At which strain along [1-100] under uniaxial stress does the volume per atom of LaIr3Ge2 (P6/mmm) reach 17.994 Å³, within 0.020 Å³? Calculations with r2SCAN in the unnamed code answer the question. Calculations are available only at -1.5, 0, +1.5 and +3 %.

A first run at 0 % yields 17.699 Å³. The value found up to this point is too low. Stretching a crystal usually gives it more volume, so the search moves to +1.5 %, where the result is 17.846 Å³. On a straight line through the last two runs, the target falls at roughly +3.0 %. The next run is therefore at +3 %, which gives 17.995 Å³. The target is reached within the tolerance, and the search finishes here.

All the runs described above are collected in the following table, in the order they were carried out.

```
strain (%)  volume per atom (Å³)
0                         17.699
1.5                       17.846
3                         17.995
```